This section searches for the biaxial strain in the (100) plane that brings the minimum direct gap of Si5GeN8 (I-4) to 5.19 eV, to within 0.02 eV, using HSE06@PBE calculations in GPAW. The crystal structures had been relaxed with PBE before these calculations. Only the settings 0, +0.75, +1.5 and +2.25 % are available for runs.

The search starts at 0 %, with a result of 5.22 eV. The first run used a setting at one end of the available range, and its result was too high. Only settings on one side of it remain, so the next run uses +0.75 %, which gives 5.14 eV. The target of 5.19 eV falls between the results for 0 % and +0.75 %, which are adjacent settings, and neither result is close enough. Of the two, 0 % comes nearest with 5.22 eV. Interpolating linearly, the target would be met at roughly +0.28 %.